Our question is simple to state: what share of Cl replaced by Br brings the Debye temperature of LiCl (rock salt) to 339.8 K, to within 8.0 K? Calculations with PBEsol in VASP will tell us. Runs are available at 0, 25, 50, 75 and 100 % and at no other settings.

The first run, at 100 %, gives 279.4 K. The value from the first run, made at the end of the range, is too low. The remaining settings all lie on one side, so 75 % comes next. It yields 303.2 K. Drawing a straight line through the last two results, we expect the target near 37 %. We run at 25 %, the closest setting we can use, and get 375.3 K. A linear estimate from the last two runs points to about 50 %. The nearest setting available is 50 %, and there the result is 334.8 K. This is within the tolerance of the target, so the search ends here after four runs.